In this section I try to find which of 12 crystals that contain bismuth has a minimum optical phonon frequency of 130 cm⁻¹ to within 5 cm⁻¹, calculating the minimum optical phonon frequency of one candidate after another with PET-OMat-S in UPET. For each of the candidates, the bulk modulus had already been calculated previously, and the values are listed below.

```
candidate            bulk modulus (GPa)
Cu2SnBi (P-6m2)                   72.77
Al5In3Bi2Sb4P2 (Cm)               45.49
Mg2CdBi2 (P-3m1)                  37.80
InNi6Bi (Pmm2)                   139.39
Y2Pt2BiSb (R3m)                   94.08
Ru4BiP (P4mm)                    147.06
Bi3Sb (Pm)                        47.57
Ga4InBi5 (R3m)                    34.76
Li3Bi (Fm-3m)                     27.30
Ag3BiS3 (R3c)                     22.36
GaInBiP (Pmm2)                    43.67
VAl2BiO6 (R3)                    164.09
```

For crystals that contain bismuth, earlier results indicate that a higher bulk modulus usually goes together with a higher minimum optical phonon frequency. This helped in deciding which candidate to try. I started with Bi3Sb, and its minimum optical phonon frequency comes out as 31 cm⁻¹. Because the last result is too low, VAl2BiO6 was taken next, as its bulk modulus of 164.09 GPa is higher, and the calculation gives 131 cm⁻¹. This value is sufficiently close to the target, so this crystal is the one the search was aiming for.